For CsRbMg2Cl6 (P-6m2), the biaxial strain in the (0001) plane was sought at which the mean nearest-neighbour distance equals 2.7274 Å to within 0.0010 Å, using VASP 6.6.1 with PBE. The runs are restricted to the settings -3, -2, -1 and 0 %.

The first setting tested was 0 %, giving 2.7462 Å. Because stretching a crystal usually moves its atoms apart, a result that is too high indicates on which side the next setting lies. -2 % was therefore run, giving 2.7280 Å. With this result inside the tolerance, the search was concluded after two runs.